## Screening of crystals that contain aluminium for a given longitudinal speed of sound

Among 12 crystals that contain aluminium, a crystal with a longitudinal speed of sound of 5.92 km/s, within 0.06 km/s, is sought. Candidates are calculated one after another with PET-OMat-S, using UPET.

The candidates are listed below together with their mean atomic mass, which is known in advance.

```
candidate,mean atomic mass (u)
Al2SnPbO6 (Fm-3m),48
Al2Ni5Pt (I4/mmm),68
Nb3AlAgMo3 (Pmm2),88
TiAl6W (P4/mmm),49
AlCo3Cu (P2/m),53
NbAlRhRu (P4mm),81
ZnAlPS (R3m),39
Ta5Al2C3 (R-3m),99
AlBSbAs (Pmm2),59
Al2NiPt5 (I4/mmm),136
Al2RhIr (P3m1),87
Al4CoNi (R-3m),38
```

For crystals that contain aluminium, the longitudinal speed of sound is mostly lower where the mean atomic mass is higher, according to earlier results. This relation informs the selection.

1. The first crystal taken up is ZnAlPS, and its longitudinal speed of sound is found to be 6.40 km/s.
2. Since the value exceeds the target, the next candidate should have a higher mean atomic mass. The calculation for AlBSbAs, whose mean atomic mass is 59 u, gives 5.33 km/s.
3. Joining the last two results by a straight line places the target near a mean atomic mass of 48 u. Among the candidates left, Al2SnPbO6 (48 u) is the closest, and its calculation yields 5.90 km/s.

The crystal thus meets the target of 5.92 km/s, and the search concludes.